This entry tracks a search for the strain along [0001] under uniaxial stress that brings the uniaxial stress of GaInSb2 (R3m) to −0.915 GPa, within 0.100 GPa, using SevenNet-0 calculations in SevenNet. Calculations are available only at the following settings: -2.4, -1.2, +1.2 and +2.4 %.

A first calculation at +2.4 % yields 0.945 GPa. The value so far is too high. Since more stretching needs more tensile stress, the next setting to try is −1.2 %, which gives −0.478 GPa. A straight-line estimate through the last two runs lands at about −2.3 %. Since −2.4 % is the nearest available setting, that was run next, giving −0.965 GPa. That meets the target within the tolerance, which ends the search after three runs.